The question here is at which share of Sb replaced by As the density of Al4Sb3P (P-43m) reaches 3.79 g/cm³, within 0.02 g/cm³. I answer it with calculations using PET-OMat-S in UPET. Runs are possible only at the following settings: 0, 33.3, 66.7 and 100 %.

I start at 33.3 %, which gives 3.66 g/cm³. That is lower than wanted. A second run at 66.7 %, to find the direction, gives 3.49 g/cm³. A straight line through the last two runs reaches the target at about 8 %. The nearest available setting is 0 %, which gives 3.79 g/cm³. This lies within the tolerance of the target, so the search ends here.

The table below lists all runs described above, in the order in which they were made.

| share replaced (%) | density (g/cm³) |
|---|---|
| 33.3 | 3.66 |
| 66.7 | 3.49 |
| 0 | 3.79 |